## Search over biaxial strain in the (0001) plane for a wanted mean nearest-neighbour distance of Sc6InN7 (R-3m)

Calculations with SevenNet-0 in SevenNet were used to find the biaxial strain in the (0001) plane at which Sc6InN7 (R-3m) has a mean nearest-neighbour distance of 2.2653 Å, within 0.0020 Å. The settings at which runs are possible are limited to -2, -1, 0, +1 and +2 %.

The search was started at 0 %, where 2.2559 Å was obtained. The run so far gave a value that is too low, and stretching a crystal usually moves its atoms apart. This points towards +2 %, which was run next and gave 2.2757 Å. A linear estimate from the last two runs puts the target at about +0.9 %, so the nearest setting available, +1 %, was used next. It gave 2.2659 Å. With this result the target of 2.2653 Å is reached within the tolerance, and the search was ended after three runs.

The table below gives every run mentioned above, in the sequence in which it was carried out.

| strain (%) | mean nearest-neighbour distance (Å) |
|---|---|
| 0 | 2.2559 |
| 2 | 2.2757 |
| 1 | 2.2659 |